The mean nearest-neighbour distance of Ni3Ag3Sn2 (P4mm) should come to 2.678 Å, within 0.001 Å. The question is which shear strain between [110] and [001] achieves this. Runs with MACE-MPA-0 in MACE are used to find out. Settings are fixed in advance. They are 0, +1.5, +3 and +4.5 %, and runs are possible at these only.

At 0 %, the first calculation gives 2.691 Å. No setting lies past the one used first. That first value was too high. The search can therefore move in one direction only. It moves to +3 %, which gives 2.681 Å.

A straight line through the last two runs reaches the target at about +3.9 %. The nearest available setting is +4.5 %. It gives 2.676 Å. No setting meets the target. Its value, 2.678 Å, falls between the results for +3 % and +4.5 %. These two settings are neighbours. Both miss by more than the tolerance. +4.5 % comes closest, with 2.676 Å. Linear interpolation puts the target at about +3.9 %.